### Search over biaxial strain in the (0001) plane for a set density of MoN (P6_3mc)

The task is to find the biaxial strain in the (0001) plane for which the density of MoN (P6_3mc) equals 9.415 g/cm³, allowing 0.020 g/cm³. Runs are done with PBEsol in VASP 6.6.1. We are restricted to -3, -2, -1 and 0 %. Any other setting cannot be run.

Starting at -2 % gives 9.548 g/cm³. The result is too high, and stretching a crystal usually lowers its density. Moved to -1 % accordingly, which gives 9.412 g/cm³. That meets the target of 9.415 g/cm³ within tolerance. No further runs needed.